# A worked example: screening crystals of three elements by maximum zone-centre phonon frequency without LO shift

Among 13 crystals of three elements, we look for one whose maximum zone-centre phonon frequency without LO shift comes to 671 cm⁻¹, allowing 20 cm⁻¹ either way. We calculate the maximum zone-centre phonon frequency without LO shift with PBEsol in VASP, one crystal at a time. Before we begin, it helps to look at the mean nearest-neighbour distance of each candidate. The values come from earlier calculations and are shown below.

```
candidate         structure  mean nearest-neighbour distance (Å)
Sr2PdO3                Immm                               2.1571
HfSnS4                   Pc                               2.5334
TiSi3C4                 R3m                               1.9032
CaZn2O3               I-4m2                               2.0283
ScIn5N6               P-4m2                               2.1431
CoNi2Cu                Pmm2                               2.4273
Ir3Ru3W2              P-6m2                               2.6873
TaPbO3     cubic perovskite                               2.1882
Al2HgS4              spinel                               2.4350
ZrGe2O6                Immm                               1.9647
ScSbO4                  I-4                               1.8900
CaBe2P2               P-3m1                               2.3494
CrAuO2                 R-3m                               2.0033
```

Let us use what is already known about crystals of three elements. For these crystals, earlier results show that a larger mean nearest-neighbour distance mostly comes with a lower maximum zone-centre phonon frequency without LO shift, and this helps us decide which candidate to try. We start with TiSi3C4, whose maximum zone-centre phonon frequency without LO shift comes out as 853 cm⁻¹. The result is above the target. Moving to a larger mean nearest-neighbour distance leads to ScIn5N6, whose mean nearest-neighbour distance is 2.1431 Å. The calculation gives 608 cm⁻¹. If we draw a straight line through the last two results, it reaches the target at a mean nearest-neighbour distance of roughly 2.0814 Å. The closest remaining candidate is CaZn2O3 (2.0283 Å), which gives 513 cm⁻¹. Here the rule of thumb fails: CaZn2O3 takes us away from the target. The mean nearest-neighbour distance is a useful guide, but not the only thing that counts. We go on to the next step. Since the value is too low, a crystal with a smaller mean nearest-neighbour distance is chosen next. This is ZrGe2O6, with 1.9647 Å, and it gives 673 cm⁻¹. This matches the target of 671 cm⁻¹, so this crystal is the one we were looking for. The search took four runs.